Using HSE06 in the unnamed plane-wave code, we go through 8 single layers one at a time, looking for an ionisation energy of 6.00 eV within 0.09 eV. Before these calculations, the crystal structures were relaxed with a different method, PBE. We start from known values. Earlier calculations give the following band gaps:

```
candidate    band gap (eV)
ZnPb2O3                3.3
Hf4PtTeSeS8            0.7
ZnGe2O3                3.1
AlN                    4.0
Ga3AlN4                3.6
CrClO                  3.4
ZnSn2O3                3.0
MgMnZn2Cl8             4.9
```

Earlier results for single layers show that those with a larger band gap mostly have a higher ionisation energy. We use this to guide the choice.

We begin with Hf4PtTeSeS8, which gives 5.48 eV. Since the result is below the target, we pick ZnGe2O3, with a larger band gap of 3.1 eV. Result: 5.42 eV. ZnGe2O3 does not follow the rule of thumb, as its result lies further from the target. So the band gap alone does not settle it, and we continue. Since the result is below the target, we pick Ga3AlN4, with a larger band gap of 3.6 eV. Result: 6.01 eV. So this is the crystal we wanted, and the search ends here.